The task is to find the biaxial strain in the (0001) plane at which Al2O3 (R-3c) has a mean nearest-neighbour distance of 1.8802 Å, within 0.0020 Å, using PBE in Quantum ESPRESSO 7.5. Calculations are available only at the following settings: 0, +0.75, +1.5 and +2.25 %.

The run at 0 % comes first and gives 1.8770 Å. The result is too low, and because stretching a crystal usually moves its atoms apart, the next setting is +1.5 %. It yields 1.8945 Å. Between 0 % and +1.5 % the target is crossed, so +0.75 % is tried next, with a result of 1.8856 Å. The target of 1.8802 Å falls between the results for 0 % and +0.75 %, which are neighbours among the available settings. Neither result is within the tolerance, so the search ends without a match. The nearest value, 1.8770 Å, comes from 0 %, and linear interpolation places the target at about +0.28 %.

All runs, in the order performed, are collected in the table below.

```
strain (%)	mean nearest-neighbour distance (Å)
0	1.8770
1.5	1.8945
0.75	1.8856
```